## Finding the share of Ge replaced by Zr that gives SiGe3O8 (P2/m) a target lattice parameter c

Question: at which share of Ge replaced by Zr does the lattice parameter c of SiGe3O8 (P2/m) reach 9.3681 Å, within 0.0400 Å? Calculations with CHGNet 0.3.0 in the chgnet package answer it. Runs are available only at 0, 33.3, 66.7 and 100 %.

At 100 %, the first run gives 9.5792 Å. The first run sat at an extreme setting and came out too high. That leaves settings on one side only. 33.3 % is next. It gives 9.1169 Å. A straight line through the last two runs reaches the target at about 70 %. The nearest setting available is 66.7 %. It gives 9.3678 Å. This is within the tolerance. The search ends.